Matching a wanted maximum zone-centre phonon frequency without LO shift within crystals that contain nitrogen

Which of 10 crystals that contain nitrogen has a maximum zone-centre phonon frequency without LO shift of 1091 cm⁻¹, within 20 cm⁻¹? We calculate the maximum zone-centre phonon frequency without LO shift one candidate at a time with PBE in VASP. The table below gives the mean nearest-neighbour distance of each candidate, taken from earlier calculations.

```
candidate,structure,mean nearest-neighbour distance (Å)
Ba3BiN,P6_3/mmc,2.95
HgSiAsN,P3m1,2.04
ScInN2,Pmmn,2.26
Sn3N4,P6_3/m,2.05
KSbN2O8,R-3,1.56
B4P3N,P-43m,1.80
WN2,P6_3/mmc,1.64
ScAl2InN4,I-4,1.97
Sc4InN5,Immm,2.25
Sc3GaN4,Pmm2,2.08
```

Since earlier results for crystals that contain nitrogen show a larger mean nearest-neighbour distance mostly accompanying a lower maximum zone-centre phonon frequency without LO shift, the search among them relied on this tendency. Starting with ScInN2, the calculated maximum zone-centre phonon frequency without LO shift is 550 cm⁻¹. The value falls short of the target, so the next candidate has a smaller mean nearest-neighbour distance. This is KSbN2O8, with 1.56 Å, and it gives 1331 cm⁻¹. Following a linear estimate of about 1.78 Å for the mean nearest-neighbour distance, we choose B4P3N, the closest remaining candidate at 1.80 Å, and obtain 862 cm⁻¹. A straight line through the last two results puts the target at a mean nearest-neighbour distance of about 1.68 Å. Of the remaining candidates, WN2 comes closest (1.64 Å), and it gives 1093 cm⁻¹. That places it within the tolerance, and the search concludes after four runs.